## Pressure as a control on the mean nearest-neighbour distance of BaZrO3 (cubic perovskite)

The aim here is to find the pressure at which BaZrO3 (cubic perovskite) attains a mean nearest-neighbour distance of 2.2904 Å, to within 0.0010 Å. The mean nearest-neighbour distance is computed with PBE in Quantum ESPRESSO. No settings other than 0, 1.5, 3 and 4.5 GPa were considered in the runs.

We begin at 1.5 GPa, where the calculation yields 2.2834 Å. The current value is too low, and the physics offers a clear guide here: pressure usually brings the atoms closer together. Following this, the search turns to 0 GPa, where the value is 2.2908 Å. With the result now inside the tolerance, the search ends. It required two runs in all. Interpolated between the runs, the setting for exactly 2.2904 Å is about 0.08 GPa.